Which of 13 crystals of three elements has a formation energy of -1.2732 eV/atom, within 0.1000 eV/atom? The formation energy is calculated with PBEsol in ABINIT, one candidate at a time.

Previous calculations supply the mean nearest-neighbour distance for all candidates. They are collected in the following table.

| candidate | structure | mean nearest-neighbour distance (Å) |
|---|---|---|
| AlBP2 | P3m1 | 2.08 |
| HfSiO4 | R-3m | 1.95 |
| YAlO3 | R-3 | 1.97 |
| Ag4IBr3 | Pm-3m | 2.88 |
| Zn3CdO4 | P-43m | 2.00 |
| TaNb3N4 | C2 | 2.20 |
| Hf3SnC2 | P-3m1 | 2.05 |
| SiGe2Pb3 | P3m1 | 2.71 |
| ZrNF | P-43m | 2.18 |
| LiMgF3 | cubic perovskite | 2.10 |
| TaInO4 | Cmcm | 1.89 |
| TaVW2 | Pmmm | 2.72 |
| Lu2YB6 | R-3m | 2.11 |

Among crystals of three elements, a larger mean nearest-neighbour distance mostly goes with a higher formation energy, as earlier results show. The search uses this to pick candidates.

Starting with HfSiO4, the formation energy comes out as -2.5739 eV/atom.

Too low, so we move to a larger mean nearest-neighbour distance. For ZrNF, with 2.18 Å, the result is -2.5602 eV/atom.

The value falls short of the target. A crystal with a larger mean nearest-neighbour distance is next, SiGe2Pb3 with 2.71 Å, and it gives 0.3481 eV/atom.

Above the target: the next choice is TaNb3N4, with a smaller mean nearest-neighbour distance of 2.20 Å, giving -1.3450 eV/atom.

This crystal is the one sought, and the search ends.